Among 11 crystals that contain silver, which one reaches a density of 5.75 g/cm³, within 0.30 g/cm³? Calculations with PBE in VASP go through them one at a time.

Each candidate's mean atomic mass is already available. Here they are.

```
candidate           mean atomic mass (u)
FeAgPt2 (P4/mmm)                   138.5
NiAg (P4/mmm)                       83.3
AlGa3Ag4O8 (P-3m1)                  49.7
K2InAgCl6 (Fm-3m)                   51.4
ScAgC2 (P4/nmm)                     44.2
SrAgAs (P6_3/mmc)                   90.1
AgBS2 (R3m)                         45.7
AlAg (P3m1)                         67.4
Ag2Te (F-43m)                      114.4
ZnAg2Au (Pmm2)                     119.5
TaAg3 (Cu3Au type)                 126.1
```

Previous results for crystals that contain silver point to a simple pattern. Where the mean atomic mass is higher, the density is mostly higher as well, and the search follows that.

1. First up is AlGa3Ag4O8, which gives 6.76 g/cm³.
2. That is too high, so a crystal with a lower mean atomic mass is next: ScAgC2, whose mean atomic mass is 44.2 u. It gives 5.65 g/cm³.

After two runs, the answer is ScAgC2, whose result of 5.65 g/cm³ meets the target of 5.75 g/cm³.